## Matching a target change in volume per atom within a set of point defects in crystals that contain mercury

Among 12 point defects in crystals that contain mercury, the goal is a change in volume per atom of -1.97 %, within 0.10 %. Candidates are calculated individually with r2SCAN using the unnamed plane-wave code. For each candidate we already have the distance to the site's neighbours from earlier calculations:

```
candidate     crystal structure                                                             defect  mean distance to neighbours (Å)
MgCd2Hg2Te5               I-4m2                                         Bi-doped, cell of 30 atoms                           2.8289
In2HgS4                I4_1/amd                                         Si-doped, cell of 28 atoms                           2.4033
Ag2HgSiSe2S2                 C2                                          O-doped, cell of 32 atoms                           1.5918
LiHg3                  P6_3/mmc                   25% Mg, +1.2% biaxial strain in the (0001) plane                           3.1245
GaCuHg2Te4                  I-4                                         Mg-doped, cell of 40 atoms                           2.7848
CuAgHgSiSe4                 I-4                                         Au-doped, cell of 32 atoms                           2.6219
LaHg                     P4/mmm  Ga-doped, +3% biaxial strain in the (001) plane, cell of 32 atoms                           3.5678
CaHgGeSe3                   P-6                                         Al-doped, cell of 36 atoms                           2.2883
ZnHg2Se3                     C2                                                           11.1% Al                           2.4375
Ti4HgPbC2                 P-6m2                                         Bi-doped, cell of 32 atoms                           3.0993
Cd2Hg2Te3Se                 R3m                                         Al-doped, cell of 32 atoms                           2.6727
Zn5HgSeS5                  P3m1                                         Te-doped, cell of 48 atoms                           2.5638
```

Earlier results show that, for point defects in crystals that contain mercury, those with a larger distance to the site's neighbours mostly have a larger change in volume per atom. The choice of candidates follows this.

1. Starting with Te-doped Zn5HgSeS5, the calculated change in volume per atom is 1.72 %.
2. The value is above the target. A crystal with a smaller distance to the site's neighbours is needed, so I took O-doped Ag2HgSiSe2S2 (distance to the site's neighbours of 1.5918 Å), and it gives -2.30 %.
3. Since the result is too low, I moved to a crystal with a larger distance to the site's neighbours, namely Al-doped CaHgGeSe3 (2.2883 Å), which gives -1.98 %.

This crystal matches the target within tolerance, which ends the search.